# Which biaxial strain in the (100) plane brings Al3InP4 (Amm2) to the wanted volume per atom?

This report tracks a search: we vary the biaxial strain in the (100) plane for Al3InP4 (Amm2) until its volume per atom reaches 21.22 Å³ within 0.06 Å³, calculating with OFR2 in VASP 6.6.1. At present the workflow accepts just the settings -2, -1, 0, +1 and +2 %.

The first result is 21.54 Å³, at 0 %.

The current value is too high, and stretching a crystal usually gives it more volume. The next run therefore uses -1 % and returns 21.26 Å³. This lies within the tolerance, and the search closes after two runs.